# Search among crystals that contain silver for a specified Debye temperature

Which of 10 crystals that contain silver has a Debye temperature of 249 K, within 10 K? The Debye temperature is calculated with PBE in the unnamed plane-wave code, one candidate at a time.

Values of the volume per atom are available for all candidates from earlier calculations. They are set out in the following table.

```
candidate,volume per atom (Å³)
LiAgCl2 (Pmn2_1),24.1
Ag2F (CdI2 type),15.5
SrAg4PbO4 (C2),19.1
Ag4SO (P-43m),22.2
In2Ag3BiO6 (C2/m),16.4
TiAg2MoO6 (P4/mmm),12.0
MgScTlAg (F-43m),21.1
NaLiAg2O2 (C2/c),14.8
Ag3SI (R3),24.1
TaNbAg2O6 (P4/m),12.5
```

The choice is guided by earlier results for crystals that contain silver, in which the Debye temperature is mostly lower where the volume per atom is larger. Starting with MgScTlAg, the result is 229 K. Too low a value calls for a smaller volume per atom, and In2Ag3BiO6, with 16.4 Å³, is calculated next, yielding 256 K. The crystal looked for is thus identified, its result matching the target of 249 K.